Using PBEsol in the unnamed plane-wave code, we calculate the basal-plane phonon-limited resistivity at 300 K of candidates from a set of 12 crystals of space group P4/mmm, one at a time, until one lies within 0.5 μΩ cm of 15.9 μΩ cm. Here are the Drude plasma energies of the candidates, all from earlier calculations.

```json
[
  {"candidate": "Nb3W", "Drude plasma energy (eV)": 8.3},
  {"candidate": "InNi2Au", "Drude plasma energy (eV)": 3.5},
  {"candidate": "VWGe4", "Drude plasma energy (eV)": 3.5},
  {"candidate": "ZnNi", "Drude plasma energy (eV)": 6.4},
  {"candidate": "W3Mo", "Drude plasma energy (eV)": 7.7},
  {"candidate": "NbMoSi4", "Drude plasma energy (eV)": 3.6},
  {"candidate": "Rh2WMo", "Drude plasma energy (eV)": 7.2},
  {"candidate": "CoW", "Drude plasma energy (eV)": 6.5},
  {"candidate": "Cu5Ag", "Drude plasma energy (eV)": 8.5},
  {"candidate": "NbMo3", "Drude plasma energy (eV)": 7.7},
  {"candidate": "Ti3AlRu2", "Drude plasma energy (eV)": 2.8},
  {"candidate": "Cu2RuMo", "Drude plasma energy (eV)": 6.0}
]
```

For crystals of space group P4/mmm, earlier results suggest that the Drude plasma energy and the basal-plane phonon-limited resistivity at 300 K move in opposite directions: a higher Drude plasma energy mostly means a lower basal-plane phonon-limited resistivity at 300 K. The choice of candidate follows this rule.

For W3Mo, the first crystal we try, the result is 5.4 μΩ cm.

That is too low, so we move to a crystal with a lower Drude plasma energy: Cu2RuMo, at 6.0 eV. It gives 11.3 μΩ cm.

We are below the target. The next crystal, NbMoSi4, has a lower Drude plasma energy (3.6 eV) and gives 13.4 μΩ cm.

To bring the result up, we choose VWGe4, whose Drude plasma energy of 3.5 eV is lower. Its result is 15.8 μΩ cm.

That matches the target within the tolerance, and the search ends with this crystal.